# A search of crystals of the CsCl type for a target elastic constant C44

Our question is which of 11 crystals of the CsCl type has an elastic constant C44 equal to 76.2 GPa, within a tolerance of 2.0 GPa. We answer it by calculating one candidate at a time, with SevenNet-0 in SevenNet.

Earlier calculations have already given the mean nearest-neighbour distance of every candidate. These values are collected in the following table.

```
candidate	mean nearest-neighbour distance (Å)
NbMo	2.807
FeRh	2.610
LaZn	3.256
NiB	2.174
GaIr	2.654
LiMg	2.971
GdCu	3.039
InPd	2.865
InRh	2.808
MgAu	2.864
ScAg	2.984
```

To choose among the candidates, we can draw on earlier results for crystals of the CsCl type. In these, crystals with a larger mean nearest-neighbour distance mostly have a lower elastic constant C44. The first candidate is GdCu, with a calculated elastic constant C44 of 21.6 GPa. This is too low, so we next choose a crystal with a smaller mean nearest-neighbour distance: NiB, whose mean nearest-neighbour distance is 2.174 Å. It gives 75.5 GPa. This crystal therefore meets the target of 76.2 GPa, and the search is complete. It took two runs.